Search over biaxial strain in the (001) plane for a target electronic permittivity of GaN (zinc blende)

Which biaxial strain in the (001) plane gives GaN (zinc blende) an electronic permittivity of 6.21, within 0.01? Runs with PBE in the unnamed plane-wave code settle it. You can run the calculation at -0.75, 0, +0.75 and +1.5 %, but at no other setting.

The run at 0 % comes first and returns 6.15.

The value falls short of the target. To find the direction, a second run is made at +1.5 %. It gives 6.27.

The linear estimate from the last two runs is about +0.75 %, so the next run is at +0.75 %, the closest available setting: 6.20.

That meets the target 6.21 within the tolerance. Search complete after three runs.